Calculations with GPAW at the r2SCAN+D3(BJ) level are used to find the share of As replaced by Te at which Al6SbAs4P (C222) has a maximum gap near the Fermi level of 1.42 eV ± 0.02 eV. Structure relaxation was carried out with r2SCAN prior to the calculations reported here. Calculations are available only at 0, 6.25, 12.5 and 25 %.

A first calculation at 0 % gives 1.53 eV. Result of the first run, at an extreme setting: too high. Settings on one side are therefore excluded, and 12.5 % is run next. It gives 1.35 eV.

Fitting a straight line to the last two results puts the target near 7.6 %. The run at 6.25 %, the closest available setting, gives 1.47 eV. The target 1.42 eV is bracketed but not met. The results for 6.25 % and 12.5 %, two neighbouring settings, both miss the tolerance. 6.25 % is the closer of the two, with 1.47 eV. A linear fit through both results meets 1.42 eV at about 8.9 %.

Table of runs, in the order performed:

| share replaced (%) | max. gap near the Fermi level (eV) |
|---|---|
| 0 | 1.53 |
| 12.5 | 1.35 |
| 6.25 | 1.47 |